Search over biaxial strain in the (001) plane for a target minimum direct gap in Cs2PtI6 (Fm-3m)

To find the biaxial strain in the (001) plane at which the minimum direct gap of Cs2PtI6 (Fm-3m) comes to 1.308 eV within 0.001 eV, we ran HSE06@PBE calculations in GPAW. Structure relaxation had been done in advance, with r2SCAN. Calculations could be set up at -2.4, -1.2, 0, +1.2 and +2.4 % and at no other settings.

The first run, at 0 %, gave 1.303 eV. Because the value was too low and one run gave no direction, we made a second run at -2.4 %. It came out at 1.102 eV. The step had gone in the wrong direction, so we tried +1.2 % on the other side. The result was 1.308 eV. It lay within the tolerance, and the search stopped there.